We want to find the pressure at which Ir (fcc) has a mean nearest-neighbour distance of 2.7136 Å, give or take 0.0020 Å. The runs use PBE in Quantum ESPRESSO. Keep in mind that calculations can be run only at 0, 5, 10 and 15 GPa, so the answer has to be one of these settings.

A first run at 0 GPa yields 2.7380 Å. The result so far is too high, and pressure usually brings the atoms closer together. On that basis the search continues with 5 GPa, which returns 2.7253 Å. From the last two runs, a linear estimate gives about 9.6 GPa. At 10 GPa, the nearest available setting, the result is 2.7135 Å. This is within the tolerance, so the search ends here.